Runs with PBEsol in VASP are used to find the strain along [111] under uniaxial stress at which the mean nearest-neighbour distance of BP (zinc blende) equals 1.945 Å within 0.004 Å. Calculations are available only at the following settings: -4.5, -3, -1.5 and 0 %.

At 0 %, the result is 1.958 Å.

The value so far is too high. Since stretching a crystal usually moves its atoms apart, the next run moves to -3 %, which gives 1.918 Å.

From the last two runs, a linear estimate gives about -1.0 %. The closest available setting, -1.5 %, yields 1.937 Å.

Between the neighbouring settings -1.5 % and 0 % the result passes the target value of 1.945 Å, but neither lies within the tolerance. The best available setting is -1.5 %, which gives 1.937 Å. Interpolating linearly puts the target at about -0.9 %.